Screening crystals of three elements for a target Fermi velocity

One at a time, candidates from 8 crystals of three elements are calculated with rSCAN in VASP 6.6.1, until one shows a Fermi velocity of 1.705 ×10⁵ m/s within 0.300 ×10⁵ m/s.

For each candidate, the mean nearest-neighbour distance is already known from earlier calculations:

```
candidate,structure,mean nearest-neighbour distance (Å)
HgPbTe2,R-3m,3.131
Li2GaPt,F-43m,2.605
CoNi2Sn,Heusler,2.550
VPtSi,half-Heusler,2.508
LiAl2Ir,Heusler,2.597
InNi2Sn,Heusler,2.710
MgInAg2,Heusler,2.896
HfWSi,I4mm,2.691
```

The choice is guided by a trend seen in earlier results for crystals of three elements: those with a larger mean nearest-neighbour distance mostly show a higher Fermi velocity.

The calculation for HfWSi, the first candidate, gives 4.433 ×10⁵ m/s. Since the value is too high, the search turns to a smaller mean nearest-neighbour distance, choosing CoNi2Sn (2.550 Å). It gives 1.950 ×10⁵ m/s. Since the value is within the tolerance, this crystal is the answer, and no further crystals need to be checked.